The surface energy across films with (11-20) faces and the search for a match

The question here is which of 10 films with (11-20) faces has a surface energy of 1.890 J/m² to within 0.060 J/m². We calculate the surface energy candidate by candidate with SevenNet-l3i5, using SevenNet 0.13.0.

We start from the mean nearest-neighbour distance values of the candidates, which earlier calculations have already provided.

\begin{tabular}{lrrr}
\hline
candidate & crystal structure & film & mean nearest-neighbour distance (Å) \\
\hline
ScGaIn2O6(11-20) & P-6m2 & 3.4 Å & 1.972 \\
MgCdS2(11-20) & P3m1 & 12.2 Å & 2.460 \\
GaInAs2(11-20) & P3m1 & 8.4 Å & 2.515 \\
AlGaSbAs(11-20) & P3m1 & 6.3 Å & 2.516 \\
Li2ZnSi3(11-20) & P3m1 & 6.1 Å & 2.486 \\
GaInSbN(11-20) & R3m & 7.8 Å & 2.143 \\
HfMoCN(11-20) & P3m1 & 8.9 Å & 2.103 \\
AlIn2As3(11-20) & P3m1 & 4.3 Å & 2.559 \\
In3Sb2As(11-20) & P3m1 & 4.5 Å & 2.757 \\
AlGa2N3(11-20) & P3m1 & 8.0 Å & 1.888 \\
\hline
\end{tabular}

Among films with (11-20) faces, a larger mean nearest-neighbour distance has mostly gone together with a lower surface energy in earlier results. This trend guides which candidate we try next.

1. Calculating Li2ZnSi3(11-20) first, we find a surface energy of 0.475 J/m².
2. The value lies below the target, so we move to AlGa2N3(11-20), whose smaller mean nearest-neighbour distance of 1.888 Å should help. It gives 1.861 J/m².

This is within the tolerance of the target value, so this crystal is the one we were looking for, found after two runs.